For ZnCO3 (R-3c), which biaxial strain in the (0001) plane brings the birefringence to -0.2393, within 0.0010? We calculate it with r2SCAN, using the unnamed code. Any run has to use one of -0.8, 0, +0.8 and +1.6 %. Settings in between are not available.

The first run, at 0 %, gives -0.2255.
Too high, and with a single point the direction is unclear. A second run at +0.8 % gives -0.2324.
The linear estimate from the last two runs is about +1.60 %. The nearest setting we can use is +1.6 %: -0.2392.
This is close enough to -0.2393, within the tolerance. The search ends after three runs.